### Screening crystals of three elements for a wanted density

This search goes through 15 crystals of three elements to find one with a density of 8.193 g/cm³, within 0.200 g/cm³. The density is calculated for one candidate at a time, using PET-MAD-S 1.6 in UPET.

The mean atomic mass is already known for every candidate, as listed below.

```
candidate         structure  mean atomic mass (u)
LaInPd                P-62m                120.05
NaCdSi               P4/nmm                 54.49
Zr4Si3Ge5                Cm                 67.69
ZrCdS3                 R-3c                 59.96
ZrNi4As2           P4_2/mnm                 67.98
AlCuO2                 R-3m                 30.63
Bi3Se2S               P-3m1                136.16
Zr2AlC             P6_3/mmc                 55.36
GaAuTe2                 R3m                130.47
BaTaO3     cubic perovskite                 73.26
Cu3Ag3Sn2                Pm                 93.96
MgGeP2                I-42d                 39.72
Zr3HfN4              P4/mmm                 63.52
Hf3Sb2S3              P-62m                109.40
AgSbSe2                R-3m                 96.89
```

To choose among the candidates, we lean on earlier results for crystals of three elements. In those, a higher mean atomic mass mostly came with a higher density.

The first candidate is MgGeP2, and its density comes out as 2.973 g/cm³.

That is too low, so we pick a crystal with a higher mean atomic mass next: GaAuTe2, whose mean atomic mass is 130.47 u. It gives 7.040 g/cm³.

The result is below the target, so we move to a higher mean atomic mass and try Bi3Se2S, at 136.16 u. It gives 8.335 g/cm³.

This is close enough to the target of 8.193 g/cm³, so the search ends with this crystal after three runs.